For 9 crystals that contain strontium, the bulk modulus is computed candidate by candidate with SevenNet-l3i5 in SevenNet until one reaches 143.4 GPa within 5.0 GPa.

The formation energy of the candidates, known from previous calculations, is listed below.

| candidate | formation energy (eV/atom) |
|---|---|
| SrCoNiAs2 (I-4m2) | −0.6414 |
| Sr4Sb2O (I4/mmm) | −1.5863 |
| Sr2ZrHfO6 (P4mm) | −3.2791 |
| SrCaSn2O6 (P4/mmm) | −2.1179 |
| Sr3ZrTi2O9 (P-3m1) | −3.1555 |
| Sr3SnO (Pm-3m) | −1.5186 |
| SrZnPt (Ima2) | −0.5917 |
| Sr2NbRuO6 (P4/mmm) | −2.3247 |
| Sr2PdSe3 (Immm) | −1.3788 |

Among crystals that contain strontium, previous calculations indicate that those with a higher formation energy mostly have a lower bulk modulus, which is used to select the next candidate.

For Sr2PdSe3, the first candidate, the calculated bulk modulus is 45.5 GPa. The result is too low. Next is a crystal with a lower formation energy: Sr3ZrTi2O9, with −3.1555 eV/atom. It gives 158.4 GPa. This is above the target, so the next candidate has a higher formation energy: Sr2NbRuO6, with a formation energy of −2.3247 eV/atom. It gives 165.2 GPa. Sr2NbRuO6 departs from the assumed trend, so factors other than formation energy also contribute. The search continues. Since the result is too high, the next candidate has a higher formation energy. SrCaSn2O6, with −2.1179 eV/atom, gives 146.7 GPa. With this result, the crystal matching the target of 143.4 GPa is found.